The question considered here is at which biaxial strain in the (100) plane the band gap of Ag2SO4 (Fddd) reaches 1.099 eV, to within 0.007 eV. It is answered by calculations with PBEsol in CP2K 2026.2. Structural relaxation preceded these calculations and was carried out with r2SCAN. Only the settings -3, -2, -1 and 0 % are accessible to calculation.

The search begins at 0 %, where the value obtained is 1.057 eV.

The first run used a setting at one end of the available range, and its result was too low. Only settings on one side therefore remain, and the next run uses -2 %, which gives 1.148 eV.

According to a straight line through the last two points, the target lies at about -0.9 %. Of the available settings, -1 % is nearest. It yields 1.101 eV.

At -1 % the result, 1.101 eV, is within the required tolerance. The search is complete after three runs.